Locating a target electron affinity among sheets that contain magnesium

For a set of 9 sheets that contain magnesium, a candidate with an electron affinity of 4.394 eV, within 0.070 eV, was sought. The calculations were performed with GPAW and HSE06@PBE, one candidate at a time. The crystal structures had been relaxed beforehand with PBE.

Earlier calculations provide the band gap for every candidate. These values are given below.

```
candidate   band gap (eV)
MgCdHg2Br8          3.211
MgAu2SiS4           2.822
Mg2ZnCl6            6.231
MgZnCl4             5.982
Mg2GeSe6S           2.215
MgH2O2              5.000
MgHgBr4             3.174
MgZnCd2Cl8          5.443
MgCdCl4             5.519
```

For sheets that contain magnesium, earlier results indicate that the electron affinity is mostly smaller when the band gap is larger. This relation was applied in selecting the candidates. The first candidate was MgZnCd2Cl8, for which an electron affinity of 3.513 eV was obtained. Since the value fell short of the target, MgH2O2, with a smaller band gap of 5.000 eV, was calculated next, yielding 0.988 eV. With MgH2O2, the result departed from the target despite the rule of thumb, so the band gap is evidently not decisive on its own. The search was then continued. As the value was too low, MgAu2SiS4 was taken next because of its smaller band gap of 2.822 eV. A value of 3.114 eV was obtained. The result lay below the target. Accordingly, a candidate with a smaller band gap was selected, namely Mg2GeSe6S (2.215 eV), which gave 4.357 eV. Agreement within the tolerance was thereby obtained, and the search among the crystals was ended after four runs.